Selecting a crystal by band gap among crystals of two elements

Target: a band gap of 5.0 eV within 0.2 eV. Candidates: 11 crystals of two elements. Calculations: HSE06+D3(BJ)-ATM, the unnamed code, one at a time. The crystal structures were relaxed beforehand with PBEsol. The table gives the known mean atomic mass of each candidate.

\begin{tabular}{lr}
\hline
candidate & mean atomic mass (u) \\
\hline
PtBi2 (Pa-3) & 204.35 \\
Ga2O3 (Pbcn) & 37.49 \\
AlN (wurtzite) & 20.49 \\
Y2O3 (Pbcn) & 45.16 \\
AuBr (I4\_1/amd) & 138.44 \\
Al2O3 (Pbcn) & 20.39 \\
PtP2 (Pa-3) & 85.68 \\
RuAs2 (Pnnm) & 83.64 \\
Sc2O3 (Pbcn) & 27.58 \\
ZnO (wurtzite) & 40.69 \\
PtAs2 (Pa-3) & 114.97 \\
\hline
\end{tabular}

In earlier results for crystals of two elements, the band gap is mostly smaller where the mean atomic mass is higher. This is used to select among the candidates. First, RuAs2. Result: 1.0 eV. Below the target, so the choice moves to a lower mean atomic mass. Al2O3 (20.39 u) gives 7.4 eV. Estimate (straight line, last two results): mean atomic mass of 44.11 u. Remaining candidate closest to it: Y2O3, 45.16 u. Result: 6.0 eV. No crystal found. The mean atomic mass sought lies between 45.16 u and 83.64 u, as follows from the results so far and the rule guiding the search. None of the remaining untried candidates has a mean atomic mass there. Closest value: 6.0 eV, for Y2O3.